This page records a search for the biaxial strain in the (001) plane that brings the strain normal to the plane of Si2GeO6 (C222) to -3.6 % (tolerance 0.4 %), using rigid-ion Morse in LAMMPS 22 Jul 2025. Runs are possible at -3, -1.5, +1.5 and +3 % and at no other settings.

First run: -3 %, result 3.6 %. The result so far is too high. Since a crystal that is stretched in a plane usually gets thinner across it, I moved to +1.5 %, which gives -1.9 %. The linear estimate from the last two points is about +2.9 %. I ran the closest available setting, +3 %, and got -3.8 %. That is within the tolerance, so the search ends here.